We want the biaxial strain in the (100) plane at which In8Sb3As2P3 (Pm) has a density of 5.18 g/cm³, to within 0.02 g/cm³. To find it we run PBEsol in VASP 6.6.1 at several settings. The setup allows runs at -3, -1.5, 0, +1.5 and +3 % and at nothing in between.

Starting point: 0 %, which gives 5.39 g/cm³. Our last value was too high, and since stretching a crystal usually lowers its density, we know where to look next. The run at +1.5 % gives 5.29 g/cm³. From the last two runs, a straight line predicts the target at roughly +3.2 %. The nearest setting on offer is +3 %. It yields 5.18 g/cm³. That is close enough to 5.18 g/cm³ to count, so the search ends after three runs.